**Adjusting the share of Ag replaced by Cu until CdAg2I4 (I-42m) has the wanted band gap**

The task is to find the share of Ag replaced by Cu at which CdAg2I4 (I-42m) has a band gap of 1.202 eV, within 0.020 eV. I use PBEsol calculations in GPAW 26.7.0 with local orbitals for it. For the structures, I rely on relaxations done with HSE06 before the present calculations. I can run the calculations at 0, 25, 50, 75 and 100 % and at no other settings.

I start at 0 % and get 1.706 eV. The first run was made at an extreme of the available settings, and the value obtained was too high. Only the settings on one side therefore remain, and 50 % is taken next. It gives 1.159 eV. The target lies between the results at 0 % and 50 %, so I try 25 %, which lies between them. It gives 1.248 eV. Although 1.202 eV falls between the results for the neighbouring settings 25 % and 50 %, neither of them comes within the tolerance, so the search ends without a match. Of the two, 50 % comes closest with 1.159 eV, and interpolating linearly between them puts the target near 38 %.